## Screening films with (11-20) faces that contain oxygen for a given electron affinity

This section searches 11 films with (11-20) faces that contain oxygen for one with an electron affinity of 2.16 eV within 0.10 eV. Each candidate's electron affinity is calculated in turn with r2SCAN+D3(BJ)-ATM, using the unnamed code.

Earlier calculations give the following values of band gap for the candidates.

| candidate | crystal structure | film | band gap (eV) |
|---|---|---|---|
| MgSnO3(11-20) | R-3 | 8.0 Å | 1.97 |
| MgZnO2(11-20) | R-3m | 7.5 Å | 1.24 |
| KBrO3(11-20) | R3m | 8.9 Å | 4.67 |
| LaAlO3(11-20) | R-3c | 10.7 Å | 4.26 |
| LiTaO3(11-20) | R3c | 7.8 Å | 3.59 |
| Y2O3(11-20) | P-3m1 | 7.3 Å | 3.25 |
| CuScO2(11-20) | R-3m | 9.6 Å | 2.58 |
| AlGaCu2O4(11-20) | P-3m1 | 7.4 Å | 1.25 |
| MgZn2O3(11-20) | P3m1 | 4.9 Å | 2.35 |
| KSrCO3F(11-20) | P-6m2 | 13.1 Å | 4.30 |
| KCaCO3F(11-20) | P-6m2 | 5.2 Å | 4.71 |

In earlier work on films with (11-20) faces that contain oxygen, those with a larger band gap were mostly found to have a smaller electron affinity. Candidates are picked with this in mind. The search starts with LiTaO3(11-20), which gives 3.75 eV. The result lies above the target. The next choice, KCaCO3F(11-20), has a larger band gap of 4.71 eV and gives 1.25 eV. Drawing a straight line through the two latest results gives a band gap of about 4.30 eV. KSrCO3F(11-20), with 4.30 eV, is the nearest of those remaining and gives 1.46 eV. The value falls short of the target, so the next candidate should have a smaller band gap. LaAlO3(11-20), at 4.26 eV, gives 2.20 eV. This is the crystal that was sought, and the search ends here.